We are given 11 crystals that contain selenium and need one with an effective electron mass of 0.681 mₑ, to within 0.030 mₑ. Candidates are calculated one by one using PBE+rVV10L in VASP. All geometries come from an earlier relaxation with PBE+D3(BJ). For each candidate, the band gap from earlier calculations is listed here.

```
candidate      structure  band gap (eV)
AlGa3In4Se4S4         Pm            0.7
As2Se3              C2/m            0.5
WMoTe2Se2           P3m1            0.6
Al2AsPSe4S4          P-4            1.3
TeSe5                 C2            0.3
Al2AsPSe4S4           P2            1.3
Ga3InSe4            P3m1            0.5
Al3GaIn4Se4S4         Pm            1.0
Sn3Se5S               R3            0.4
Al4Se3S             P3m1            1.1
Sc3SbTe3Se3           Pm            0.7
```

Earlier results for crystals that contain selenium show that those with a larger band gap mostly have a larger effective electron mass. This guides the choice of the next candidate. The first candidate is Al3GaIn4Se4S4, whose effective electron mass comes out as 0.166 mₑ. As the value falls short of the target, the next candidate should have a larger band gap. This is Al2AsPSe4S4 (P2), at 1.3 eV, which gives 0.661 mₑ. With this crystal the search ends after two runs.